Here the candidates are 9 crystals that contain tungsten, and the target is a formation energy of 0.33 eV/atom within 0.04 eV/atom. We compute it with PBE+D3(BJ) in the unnamed plane-wave code for one crystal at a time. The volume per atom of every candidate is already known from previous calculations. The values are collected here:

```
candidate           volume per atom (Å³)
Nb2W3Se5S5 (Cm)                     19.1
HfWS4 (P-3m1)                       19.3
W2Mo2TeSe6S (P3m1)                  20.0
WSe3 (ReO3 type)                    29.5
W2MoS6 (Cm)                         17.3
ZrWTe4 (Pmn2_1)                     26.0
Nb2W2Se7S (P3m1)                    20.2
W3MoSe12 (P4)                       27.7
Nb3WTe3S5 (Cm)                      20.9
```

Previous results for crystals that contain tungsten indicate that the formation energy is mostly higher when the volume per atom is larger. That helps us choose among the candidates.

For W2MoS6, the first crystal we calculate, the formation energy is -0.98 eV/atom. The result is below target, so WSe3, with a larger volume per atom of 29.5 Å³, is next. It gives 0.30 eV/atom. The search ends here, since this is the crystal we wanted.